**Finding the right biaxial strain in the (001) plane for a target volume per atom in Ni4B3 (Pnma)**

For Ni4B3 (Pnma), I searched for the biaxial strain in the (001) plane that sets its volume per atom to 8.05 Å³, within 0.01 Å³, using r2SCAN in VASP 6.6.1. Only the following settings could be computed: -3, -2, -1 and 0 %.

At 0 %, the result is 8.21 Å³. So far the value was too high. It is well established that stretching a crystal usually gives it more volume, so the next setting to try was -1 %, and it gave 8.13 Å³. A straight line through the last two runs reaches the target at about -2.0 %. The nearest setting available is -2 %, and it gives 8.05 Å³. That result lies within the tolerance, so three runs were all it took.